## Screening crystals of three elements for a set Young's modulus

Among 10 crystals of three elements, we are looking for one whose Young's modulus is 31.76 GPa, to within 6.00 GPa. Each candidate is calculated in turn with MACE-MPA-0 in MACE. For each candidate, the mean nearest-neighbour distance is already known from earlier calculations. The values are collected in the following table.

\begin{tabular}{lrr}
\hline
candidate & structure & mean nearest-neighbour distance (Å) \\
\hline
Ag2AuSn & P-6m2 & 2.93 \\
TiAlCu & I4mm & 2.61 \\
IrRu3O8 & P2/m & 1.97 \\
AgAu3Pd4 & C2/m & 2.85 \\
FeCo2Ni4 & R-3m & 2.48 \\
Zr6TiTe2 & P-62m & 2.86 \\
MgZrO3 & R-3 & 2.06 \\
TaSiC2 & R3m & 1.96 \\
Mg3Pd3P4 & P-43m & 2.48 \\
SrNbO3 & cubic perovskite & 2.21 \\
\hline
\end{tabular}

When choosing among crystals of three elements, it helps that a larger mean nearest-neighbour distance has mostly gone with a lower Young's modulus in earlier results for such crystals. We let this guide the search. Starting with Zr6TiTe2, we find a Young's modulus of 108.53 GPa. We are too high, which points to a crystal with a larger mean nearest-neighbour distance. With 2.93 Å, Ag2AuSn fits, and it gives 35.65 GPa. This crystal matches the target of 31.76 GPa, so the search ends after two runs.